## YRu3B2 (P6/mmm): lattice parameter a against share of B replaced by P

Problem: find the share of B replaced by P for which the lattice parameter a of YRu3B2 (P6/mmm) equals 5.531 Å within a tolerance of 0.004 Å. Calculations use PBEsol in VASP. Consider only 0, 8.33, 16.67 and 25 %, since runs at any other setting are not possible here.

The run at 0 % returns 5.452 Å. The first value is too low, and it was obtained at an end of the range. Only one direction is left. Setting 16.67 % gives 5.497 Å. Drawing a straight line through the last two results puts the target near 29.3 %. The closest setting available is 25 %. It gives 5.533 Å. Since this agrees with the target 5.531 Å within the tolerance, the search stops here.